## Control of density in WMoO6 (P4mm) by biaxial strain in the (001) plane

For WMoO6 (P4mm), the biaxial strain in the (001) plane is varied until the calculated density equals 5.27 g/cm³ within 0.01 g/cm³. All runs use PBE in VASP. Calculations are available only at the following settings: -1.2, 0, +1.2 and +2.4 %.

The first run, at 0 %, gives 5.40 g/cm³. With the result too high, the next setting is chosen on the side indicated by physics: stretching a crystal usually lowers its density. The run at +1.2 % returns 5.35 g/cm³.

From a straight line through the previous two points, the target should be reached at roughly +3.1 %. The next run, at +2.4 %, gives 5.27 g/cm³. This meets the tolerance, and the search is complete after three runs.